Band gap across crystals that contain oxygen: a screening study

One candidate at a time, the band gap of 12 crystals that contain oxygen is calculated with r2SCAN+D3(BJ) in VASP until one lies within 0.300 eV of 4.789 eV.

From earlier calculations, the mean nearest-neighbour distances of the candidates are as follows.

```
candidate         mean nearest-neighbour distance (Å)
AlClO (Pmmn)                                     2.00
TeCO (R3m)                                       1.42
TlAgO2 (R-3m)                                    2.12
SiO2 (P6_222)                                    1.61
ScHO2 (P2_1/m)                                   1.53
Mg3H4O5 (P-3m1)                                  1.33
BaSrTl4O4 (P2/m)                                 2.58
AlHO2 (Cmc2_1)                                   1.44
SnO2 (rutile)                                    2.06
HgO (P3_121)                                     2.06
CuSn5O6 (Pm)                                     2.10
BaTl2O2 (R-3m)                                   2.63
```

In earlier results for crystals that contain oxygen, the band gap is mostly smaller where the mean nearest-neighbour distance is larger. This is used to choose the next candidate. Starting with BaTl2O2, the calculation gives 1.950 eV. With the result too low, CuSn5O6 is chosen for its smaller mean nearest-neighbour distance of 2.10 Å. It yields 0.000 eV. The result for CuSn5O6 moved away from the target, against the rule of thumb, so the mean nearest-neighbour distance is not all that counts. The search continues. Since the result is below the target, the next candidate has a smaller mean nearest-neighbour distance. The choice is Mg3H4O5 (1.33 Å), which gives 4.906 eV. With this result, the crystal sought has been found.